Finding the pressure that gives CaSnB2O6 (R-3) a chosen lattice parameter a

This section looks for the pressure that gives CaSnB2O6 (R-3) a lattice parameter a of 4.861 Å, allowing a tolerance of 0.005 Å. The calculations were carried out with PBE in VASP. It should be said that runs could only be carried out at 0, 4, 8, 12 and 16 GPa, and no intermediate settings were considered.

The first run, at 0 GPa, gives 4.919 Å.
It is known that pressure usually shortens the lattice parameters. As the result up to this point was too high, this pointed towards 8 GPa, which gave 4.861 Å.
This is close enough to 4.861 Å to meet the tolerance, and so the search ended.